# Search over pressure for a target density of Ta3W2C5 (R-3m)

For Ta3W2C5 (R-3m), the pressure is varied until the density is within 0.010 g/cm³ of 15.325 g/cm³. All runs use PBEsol in VASP 6.6.1. No runs are provided outside the set 0, 2, 4 and 6 GPa.

The search starts at 0 GPa, which gives 15.086 g/cm³. 4 GPa is chosen next. The value so far is too low, and pressure raises the density. The run with 4 GPa gives 15.250 g/cm³. From the last two points, a straight line predicts the target at about 5.8 GPa. Running at 6 GPa, the nearest available value, gives 15.330 g/cm³. With 15.330 g/cm³ at 6 GPa, the target of 15.325 g/cm³ is met after three runs.